The aim was to find the share of Pb replaced by Si at which the mean nearest-neighbour distance of ZnPbCl6 (single layer) came to 2.4068 Å, within 0.0100 Å. The runs used PET-MAD-S 1.6+D3(BJ) in UPET 0.3.1. Only a fixed set of settings was available for the simulations: 0, 33.3, 66.7 and 100 %.

The initial run was made at 100 % and gave 2.2519 Å.

The first run had used the setting at one end of the range, and its value came out too low. That left only settings on one side, so the next run used 66.7 %, which gave 2.3264 Å.

A linear estimate from the last two runs put the target near 31 %, so the run was made at 33.3 %, the closest setting available. It gave 2.4032 Å.

This matched 2.4068 Å closely enough, and the search was complete.

For reference, the runs appear below in the sequence in which they were performed.

```
share replaced (%)  mean nearest-neighbour distance (Å)
100                                              2.2519
66.7                                             2.3264
33.3                                             2.4032
```